## Candidates for a given substitution energy from tellurium-doped crystals that contain phosphorus

The goal is to find, among 11 tellurium-doped crystals that contain phosphorus, a crystal with a substitution energy of 3.1 eV. A deviation of 0.1 eV is accepted. The substitution energy of each candidate is computed separately with r2SCAN in the unnamed plane-wave code. The candidates and their distances to the site's neighbours, known from earlier calculations, are shown in the table below.

| candidate | crystal structure | defect | mean distance to neighbours (Å) |
|---|---|---|---|
| Zn2Si2As3P | C2 | Te-doped, cell of 32 atoms | 2.63 |
| Mg2Si2AsP3 | C2 | Te-doped, cell of 64 atoms | 2.71 |
| In3Sb2P | P3m1 | Te-doped, cell of 24 atoms | 2.93 |
| MgGeP2 | I-42d | Te-doped, cell of 32 atoms | 2.73 |
| Cu3PS4 | Pmn2_1 | Te-doped, cell of 32 atoms | 2.49 |
| YAlAsP | Pmm2 | Te-doped, cell of 32 atoms | 2.88 |
| CdSiP2 | I-42d | Te-doped, cell of 32 atoms | 2.73 |
| CuPN2 | I-42d | Te-doped, cell of 32 atoms | 2.37 |
| Al4SbAs2P | P-42m | Te-doped, cell of 32 atoms | 2.73 |
| RuP3 | P-1 | Te-doped, cell of 48 atoms | 2.46 |
| Mg4P2Se | P4/mmm | Te-doped, cell of 28 atoms | 2.78 |

Earlier results indicate a rule for tellurium-doped crystals that contain phosphorus. Those with a larger distance to the site's neighbours mostly show a lower substitution energy. The search relies on this rule.

1. Candidate one is Te-doped Mg2Si2AsP3. Its calculated substitution energy is 1.3 eV.
2. The target is higher than this result. A candidate with a smaller distance to the site's neighbours is therefore chosen. Te-doped Cu3PS4, at 2.49 Å, gives 1.3 eV.
3. The result falls short of the target. So we choose Te-doped CuPN2, whose distance to the site's neighbours is smaller at 2.37 Å. Its result is 6.4 eV.
4. From a linear estimate through the last two points, the target lies at a distance to the site's neighbours of about 2.45 Å. Te-doped RuP3, at 2.46 Å, comes closest and returns 3.1 eV.

This is the crystal that was looked for. No further candidates need to be checked.